# Screening crystals that contain aluminium for a chosen value of c-axis phonon-limited hole mobility at 300 K

Using r2SCAN in VASP 6.6.1, we calculate the c-axis phonon-limited hole mobility at 300 K of 12 crystals that contain aluminium one at a time until one reaches 744.88 cm²/(V s), within 30.00 cm²/(V s). For the mobility, the bands were fitted to HSE06 in VASP, and the electron–phonon couplings come from a GGA in Quantum ESPRESSO. Each candidate has already had its effective hole mass calculated, and these earlier results are summarised below.

| candidate | structure | hole mass (mₑ) |
|---|---|---|
| Al3As2P | I-4m2 | 0.3 |
| SrAl2C2 | P-3m1 | 0.5 |
| Y2AlInN4 | P3m1 | 0.5 |
| CaAl2C2 | P-3m1 | 0.5 |
| Al2GaBiAs2 | I-4m2 | 0.1 |
| ZnAlAsSe | R3m | 0.3 |
| Al2BAs3 | P3m1 | 0.2 |
| AlGa2Sb3 | I-4m2 | 0.1 |
| AlB2SbP2 | P3m1 | 0.3 |
| AlGeP | P3m1 | 0.2 |
| AlGaTlP3 | P3m1 | 0.2 |
| Al2InP3 | P3m1 | 0.3 |

For crystals that contain aluminium, earlier results indicate that the effective hole mass and the c-axis phonon-limited hole mobility at 300 K mostly move in opposite directions, with a larger effective hole mass going with a lower c-axis phonon-limited hole mobility at 300 K. We let this guide the search.

Y2AlInN4 is calculated first, and its c-axis phonon-limited hole mobility at 300 K is 0.01 cm²/(V s).

The value is too low. A smaller effective hole mass should help, so we take Al2GaBiAs2, whose effective hole mass is 0.1 mₑ, and obtain 718.65 cm²/(V s).

The search is thus finished after two runs, since this crystal is the one we set out to find.